# Using share of Se replaced by S to adjust the formation energy of Ti5Se4 (I4/m)

The question is this. At which share of Se replaced by S does the formation energy of Ti5Se4 (I4/m) reach -1.43 eV/atom, within 0.01 eV/atom? We answer it with calculations using PET-OMAD-S in UPET 0.3.1. Only a fixed set of settings can be run: 0, 25, 50, 75 and 100 %.

The first run, at 75 %, gives -1.35 eV/atom.

We are above the target so far. To learn which way to go, we calculate at 100 % as well, which gives -1.43 eV/atom.

This meets the target of -1.43 eV/atom within the tolerance. The search took two runs.